The question here is at which biaxial strain in the (11-20) plane the volume per atom of GeO2 (P3_221) reaches 14.277 Å³, within 0.020 Å³. I answered it with CHGNet 0.3.0 calculations in the chgnet package. I should say that runs are possible at -0.75, 0, +0.75 and +1.5 % and at nothing in between.

The first run was at +0.75 %, with a result of 14.529 Å³. Up to now the value is too high. It is known that stretching a crystal usually gives it more volume. Following that, the search moves on to -0.75 %, where the result is 14.288 Å³. This result is close enough to 14.277 Å³, so no further runs are needed. The search took two runs in total.